Using PBE in VASP, we searched for the biaxial strain in the (001) plane giving a volume per atom of 20.305 Å³ for CuAgAu2Sn2 (Cmcm), to within 0.030 Å³. Runs were possible only at -1.2, 0, +1.2 and +2.4 %.

A first run at 0 % gave 19.919 Å³. Because stretching a crystal usually gives it more volume, and the value so far was too low, we moved to +1.2 %. It gave 20.115 Å³. A linear estimate from the last two runs put the target near +2.4 %, so we ran at +2.4 %, the closest setting available. It gave 20.322 Å³. That result lay close enough to the target of 20.305 Å³, so no further runs were made.